### Screening crystals that contain tin by bulk modulus

Among 11 crystals that contain tin, we search for a bulk modulus of 40 GPa, with a tolerance of 4 GPa. The bulk modulus is calculated for one candidate after another, with MACE-MPA-0 in MACE 0.3.16. Earlier calculations give the volume per atom for each candidate. They are listed in the table below.

\begin{tabular}{lrr}
\hline
candidate & structure & volume per atom (Å³) \\
\hline
Si8Ge3Sn & P3m1 & 22.3 \\
Ba3HfSnO7 & I4mm & 16.1 \\
Ge3Sn2C & P3m1 & 22.7 \\
SnPb2Te4 & Ama2 & 37.7 \\
Li2SnPb & P4/mmm & 21.8 \\
Ge7Sn5 & C2 & 25.7 \\
Si3Sn & P3m1 & 24.0 \\
SnSiO3 & cubic perovskite & 10.4 \\
RbLaSn2O6 & P4/mmm & 14.0 \\
Cd2Sn3O8 & C2/m & 14.2 \\
In3Au2PdSn6 & Cm & 26.4 \\
\hline
\end{tabular}

Among crystals that contain tin, a larger volume per atom mostly goes with a lower bulk modulus. This is known from earlier results. It guided my choice.

1. The first candidate is Ge3Sn2C. Its bulk modulus comes out as 62 GPa.
2. That value is too high. We move to a larger volume per atom and take Ge7Sn5, whose volume per atom is 25.7 Å³. The result is 39 GPa.

The value is close enough to 40 GPa. This crystal is the answer.